The question is which of 9 crystals of space group Pmmm reaches a longitudinal speed of sound of 4.360 km/s, with a tolerance of 0.200 km/s. Candidates are calculated individually with PET-MAD-S 1.6 in UPET 0.3.1. Earlier calculations give the volume per atom for every candidate, as shown in the following table.

| candidate | volume per atom (Å³) |
|---|---|
| Y2Zn8InAg | 17.845 |
| Hg3SnTe2Se2 | 26.950 |
| Sc3AlN4 | 10.594 |
| Li2Al3Ag3 | 15.755 |
| Zr2Pb2N3F3 | 15.078 |
| Ta3Al5 | 16.024 |
| Sc3GaN4 | 10.883 |
| Sc3InN4 | 11.638 |
| NbVSiGe | 15.136 |

The candidates are crystals of space group Pmmm. For such crystals of space group Pmmm, earlier results link a larger volume per atom with a lower longitudinal speed of sound in most cases. The choice relies on this link.

Starting with Hg3SnTe2Se2, the result is 2.962 km/s. The value falls short of the target, so the search moves to a smaller volume per atom. Y2Zn8InAg, at 17.845 Å³, gives 4.329 km/s. At 4.329 km/s, Y2Zn8InAg reaches the target. In total, two runs were needed.